A search among crystals of space group P-3m1 that contain iodine for a prescribed elastic constant C44

We search 10 crystals of space group P-3m1 that contain iodine for one with an elastic constant C44 of 40 GPa within 1 GPa, calculating elastic constant C44 with PBEsol in VASP for one candidate at a time. From earlier calculations, the candidates have the following formation energies:

```
candidate  formation energy (eV/atom)
Na2AgI3                       −1.0299
Sc3C2I                        −0.7878
K2AgI3                        −1.1445
KTlI2                         −1.1610
Li6I3N                        −0.9668
Y3Si2I                        −0.8991
CsRbI2                        −1.6494
Li2CuI3                       −0.9278
Cs2NaI3                       −1.5764
Rb2AgI3                       −1.1433
```

Among crystals of space group P-3m1 that contain iodine, previous calculations indicate that those with a higher formation energy mostly have a higher elastic constant C44, which is used to select the next candidate.

Initial candidate: K2AgI3, with 11 GPa.

The value falls short of the target. Sc3C2I, whose formation energy is higher at −0.7878 eV/atom, is calculated next. It gives 55 GPa.

A linear estimate in formation energy gives about −0.9094 eV/atom. The best match left is Y3Si2I (−0.8991 eV/atom), with 40 GPa.

As this result lies within tolerance of the target value, this crystal is the one sought.